**Crystals with the bcc structure screened by density of states near the Fermi level**

The question is which of 9 crystals with the bcc structure reaches a density of states near the Fermi level of 0.736 states/eV per atom to within 0.040 states/eV per atom. Candidates are calculated one after another with WC in Quantum ESPRESSO. The volume per atom of each candidate is known from earlier calculations and is listed below.

| candidate | volume per atom (Å³) |
|---|---|
| Na | 36.958 |
| In | 25.925 |
| Sn | 26.151 |
| Rb | 88.174 |
| Fe | 10.911 |
| Nb | 17.631 |
| Ta | 17.769 |
| Co | 10.645 |
| K | 69.413 |

The choice is guided by earlier results for crystals with the bcc structure: in most of them, a larger volume per atom is accompanied by a lower density of states near the Fermi level.

The first candidate is Ta, and its density of states near the Fermi level comes out at 1.317 states/eV per atom. Above target. Next: K, larger volume per atom (69.413 Å³). Result: 0.722 states/eV per atom. This crystal is therefore the one sought, and no further candidates are examined.